Finding the biaxial strain in the (001) plane that gives LaTi2AgO6 (P4/mmm) the wanted volume per atom

Target: a volume per atom of 11.747 Å³ for LaTi2AgO6 (P4/mmm), within 0.030 Å³, to be reached by adjusting the biaxial strain in the (001) plane. Runs use PBEsol in VASP. Calculations are available at 0, +1.2, +2.4 and +3.6 % and at no other settings.

A first calculation at +2.4 % yields 11.904 Å³. Stretching a crystal usually gives it more volume. With the current value too high, that points to 0 %, which gives 11.564 Å³. A straight line through the last two runs reaches the target at about +1.3 %. The nearest available setting is +1.2 %, which gives 11.728 Å³. This is within the tolerance, so the search ends.